At what strain along [0001] under uniaxial stress would the volume per atom of Ta2NbC3 (P-6m2) reach 13.13 Å³, within 0.01 Å³? Calculations with r2SCAN in VASP 6.6.1 were used to find out. Only a fixed set of settings was available for the simulations: -3, -2, -1 and 0 %.

The first run, at -3 %, gave 12.90 Å³.
With the current value too low, the search drew on a basic fact: stretching a crystal usually gives it more volume. Following it, the next run was made at -1 % and gave 13.06 Å³.
According to a linear estimate from the last two points, the target lay at about -0.1 %. The run at 0 %, the nearest setting, gave 13.13 Å³.
That was close enough to 13.13 Å³, and the search ended after three runs.